Screening films with (100) faces by net spin moment per atom

The search covers 11 films with (100) faces. The goal is a net spin moment per atom of 1.273 μB within 0.050 μB, calculated for each candidate in turn with PBE in GPAW.

Earlier calculations give the density of states near the Fermi level for every candidate. We collect these values in the following table.

```
candidate       crystal structure                    film  DOS within 0.2 eV of the Fermi level (states/eV per atom)
LaMnSi(100)                P4/nmm                   8.0 Å                                                        1.1
ZrTiCoSi2(100)              I-4m2                   7.6 Å                                                        0.7
Al2GaCo3(100)                   –  8 Å, Ga at the surface                                                        1.0
YMnAs2(100)                P4/nmm                   7.7 Å                                                        0.6
FeW2B2(100)                  Immm                   7.9 Å                                                        0.6
BaCoCuAs2(100)              I-4m2                   8.3 Å                                                        0.7
FeNi3(100)                 I4/mmm                   3.5 Å                                                        1.3
VO2(100)                 P4_2/mnm                  11.5 Å                                                        0.5
FeCoPd(100)                  I4mm                   7.2 Å                                                        0.9
PtRuO4(100)                  Cmmm                   6.4 Å                                                        0.6
TiFeSb4(100)                 I422                   6.6 Å                                                        0.9
```

Among films with (100) faces, those with a higher density of states near the Fermi level mostly have a larger net spin moment per atom in earlier results, and this guides our choice.

The first candidate is Al2GaCo3(100), and its net spin moment per atom comes out as 0.362 μB. That is too low, so the next candidate has a higher density of states near the Fermi level: FeNi3(100), with 1.3 states/eV per atom. It gives 1.285 μB. The value is close enough to 1.273 μB, so this crystal is the answer.